Goal: the biaxial strain in the (001) plane at which the density of states near the Fermi level of MnN (I4/mmm) reaches 0.780 states/eV per atom, within 0.006 states/eV per atom. Calculations use LDA in the unnamed plane-wave code. The available settings are -1, 0, +1 and +2 %. No others can be run.

The search starts at -1 %, which gives 0.818 states/eV per atom. An extreme setting was used for the first run. The value it gave was too high. The search can only move one way from there. 0 % came next. It gave 0.777 states/eV per atom. The value is within the tolerance. The target was 0.780 states/eV per atom. Runs made: two runs. By interpolation, the setting for exactly 0.780 states/eV per atom is about -0.07 %.